Strain along [11-20] under uniaxial stress as a handle on the uniaxial stress of Mg2TiSiO6 (R3)

At which strain along [11-20] under uniaxial stress does the uniaxial stress of Mg2TiSiO6 (R3) come to 6.28 GPa, within 0.60 GPa? Calculations with rigid-ion Morse in LAMMPS answer this. For this exercise, the available settings are limited to -2.4, -1.2, +1.2 and +2.4 %.

We start at -2.4 % and obtain -6.72 GPa. So far the result is too low, and it is known that more stretching needs more tensile stress. The search therefore continues with -1.2 % and obtains -3.37 GPa.

Drawing a straight line through the last two results gives an estimate of about +2.3 %. We run at +2.4 %, the nearest available setting, and get 6.22 GPa. With this, the result is within the tolerance and we stop after three runs.